Which biaxial strain in the (001) plane gives MgZnBi4O12 (Pm) a strain normal to the plane of 0.977 %, within 0.100 %, is the question here, and calculations with PET-OMat-S+D3(BJ) in UPET settle it. We restrict the runs to -1.6, -0.8, +0.8 and +1.6 %, and no intermediate settings are computed.

The first run, at +1.6 %, gives −1.149 %.
The current result is too low, and a crystal that is stretched in a plane usually gets thinner across it. The next run therefore uses −0.8 % and yields 0.482 %.
From the last two runs, a linear estimate gives about −1.53 %. The nearest setting we can use is −1.6 %, which yields 1.000 %.
This is within the tolerance of the target value, so the search ends.